This entry seeks the biaxial strain in the (001) plane at which InP (zinc blende) has a mean nearest-neighbour distance of 2.560 Å. A deviation of 0.002 Å is accepted. The runs use PBE in GPAW. Runs are available only at the following settings: -2, -1, 0, +1 and +2 %.

The search starts at 0 %. The value there is 2.575 Å.

The value so far is too high. It is known that stretching a crystal usually moves its atoms apart. The next setting is chosen on the side this points to. That setting is -2 %. It gives 2.559 Å. This value counts as a match for the target of 2.560 Å. The search ends here.